For LiAuSn2 (P-3m1), the strain along [0001] under uniaxial stress is varied until the density equals 8.09 g/cm³ within 0.01 g/cm³. Each run uses TPSS in VASP 6.6.1. The available settings are restricted to -1.5, -1, -0.5 and 0 %.

The search starts at -0.5 %, which gives 8.12 g/cm³. So far the result is too high. It is known that stretching a crystal usually lowers its density. The next setting is therefore 0 %, and it yields 8.09 g/cm³. The result matches 8.09 g/cm³ within the tolerance. The search ends here.